Goal: find the biaxial strain in the (001) plane at which NbS3 (P-1) has a volume per atom of 18.80 Å³, give or take 0.04 Å³. Method: rev-vdW-DF2 in VASP. For this check, the available settings are -1.6, -0.8, 0, +0.8 and +1.6 %, so the answer has to come from one of those.

Starting point 0 %, result 19.00 Å³. Stretching a crystal usually gives it more volume. Given that the value is too high, -1.6 % is the sensible next setting, and it gives 18.60 Å³. A linear estimate gives about -0.80 %. The closest available setting is -0.8 %, with 18.80 Å³. Good enough. The search ends here, after three runs in total.